Task: find the biaxial strain in the (001) plane at which the mean nearest-neighbour distance of HfTiB2 (P2_1/m) reaches 2.1319 Å, within 0.0010 Å. We answer this with PET-OMat-S calculations in UPET 0.3.1. Pick the setting from this list: -1, -0.5, 0, +0.5 and +1 %. Other values cannot be run.

First we calculate at +0.5 %. This gives 2.1373 Å. The value so far is too high. Since stretching a crystal usually moves its atoms apart, we move to −0.5 %. It gives 2.1277 Å. From the last two runs, a straight line points to about −0.06 %. We use 0 %, the nearest available setting. The result is 2.1324 Å. This is close enough to 2.1319 Å. We stop after three runs.